The pressure is varied until the density of ZrW2Mo (P2/m) equals 14.12 g/cm³ to within 0.05 g/cm³. Each run is a calculation with EAM in LAMMPS 22 Jul 2025. Calculations are available only at the following settings: 0, 5, 10 and 20 GPa.

A first calculation is carried out at 0 GPa. It gives 13.55 g/cm³. The present value is too low. As pressure raises the density, the appropriate next setting is 10 GPa. The calculation at this setting gives 14.10 g/cm³. This is sufficiently close to 14.12 g/cm³, and the search concludes at this point.